Which of 13 films with (100) faces has an ionisation energy of 5.2 eV, within 0.1 eV? Candidates are calculated one at a time, using PBE in GPAW. Earlier calculations supply the band gap for each candidate. The table below gives them.

| candidate | crystal structure | film | band gap (eV) |
|---|---|---|---|
| KLaTi2O6(100) | I-42m | 11.1 Å | 2.410 |
| Si3Ge2Sn(100) | Imm2 | 6.1 Å, H-capped | 1.088 |
| Mn2HgS3(100) | Imm2 | 4.1 Å | 0.175 |
| HfGeO4(100) | Cmmm | 6.5 Å | 1.558 |
| Na3PSe4(100) | P-42_1c | 11.1 Å | 1.493 |
| CsGaS2(100) | C2/c | 10.7 Å | 2.507 |
| Al3SbAs2(100) | I-4m2 | 8.3 Å | 0.819 |
| SiO2(100) | Pna2_1 | 5.1 Å | 5.500 |
| Zr3Ti2O10(100) | – | 9 Å, Ti at the surface | 1.674 |
| SiGe5(100) | Imm2 | 4.0 Å, H-capped | 1.878 |
| In5SbAs2P2(100) | Imm2 | 4.4 Å | 1.531 |
| Li3PSe2S2(100) | P-42_1m | 9.2 Å | 2.049 |
| Na5I2Cl3(100) | C2/m | 6.1 Å | 3.152 |

Earlier results for films with (100) faces show a trend. Those with a larger band gap mostly have a higher ionisation energy. This guides the choice.

The first candidate is HfGeO4(100). Its ionisation energy comes out at 8.0 eV.

That is too high. The next candidate has a smaller band gap: Mn2HgS3(100), at 0.175 eV. It gives 4.6 eV.

Linear estimate for the band gap: about 0.419 eV. Nearest remaining candidate: Al3SbAs2(100), at 0.819 eV. Result: 5.0 eV.

A straight line through the last two results puts the target at a band gap of about 1.141 eV. Of the remaining candidates, Si3Ge2Sn(100) comes nearest, at 1.088 eV. It gives 4.6 eV.

The result for Si3Ge2Sn(100) moved away from the target. This goes against the rule of thumb. The band gap alone does not decide the outcome. To bring the value up toward the target, we take In5SbAs2P2(100), with a larger band gap of 1.531 eV. Its result is 5.2 eV.

This is the crystal that was looked for. The search took five runs.